Tuning the lattice parameter c of Zn4TeSe3 (Amm2) by share of Se replaced by S

Goal: find the share of Se replaced by S at which the lattice parameter c of Zn4TeSe3 (Amm2) equals 11.069 Å to within 0.020 Å. Method: PBEsol calculations in VASP. For this question, the set of allowed settings is fixed: 0, 33.3, 66.7 and 100 %.

Run 1 is at 0 % and gives 11.486 Å.

The result of the first run, made at the edge of the range of settings, was above the target. This leaves settings on one side only. Of these, 33.3 % is run next, with the result 11.342 Å.

A linear estimate from the last two runs puts the target near 96 %. We use the closest available setting, 100 %. It gives 11.066 Å.

This result is within the tolerance, and the search ends after three runs.